The aim is to find, among 12 films with (11-20) faces that contain phosphorus, one whose work function equals 4.62 eV within 0.08 eV. Candidates are calculated one at a time with PBE, using GPAW. Earlier calculations give the mean nearest-neighbour distance for every candidate, as listed in the following table.

\begin{tabular}{lrrr}
\hline
candidate & crystal structure & film & mean nearest-neighbour distance (Å) \\
\hline
Ti2PBr(11-20) & P-6m2 & 10.1 Å & 2.49 \\
Nb2BP(11-20) & P6\_3/mmc & 6.7 Å & 2.28 \\
CuSi2P3(11-20) & P3m1 & 5.6 Å & 2.24 \\
Ca2P(11-20) & R-3m & 18.7 Å & 2.80 \\
In2SbP(11-20) & R-3m & 6.0 Å & 2.75 \\
ZnGeAsP(11-20) & R3m & 6.0 Å & 2.38 \\
BeGeAsP(11-20) & R3m & 5.7 Å & 2.24 \\
MoP(11-20) & WC type & 11.3 Å & 2.43 \\
Al4P2S3(11-20) & P-6m2 & 15.1 Å & 2.31 \\
Pb2PF(11-20) & R-3m & 6.2 Å & 2.64 \\
BaAl2P2(11-20) & P6\_3/mmc & 6.0 Å & 2.51 \\
ZnSiAsP(11-20) & R3m & 9.7 Å & 2.33 \\
\hline
\end{tabular}

The choice of candidates follows a trend from earlier results for films with (11-20) faces that contain phosphorus: a larger mean nearest-neighbour distance mostly comes with a smaller work function.

We start with BeGeAsP(11-20), which gives 5.40 eV. This is above the target, so a crystal with a larger mean nearest-neighbour distance is next: MoP(11-20), with 2.43 Å. It gives 4.57 eV. This matches the target of 4.62 eV, so the search ends with this crystal.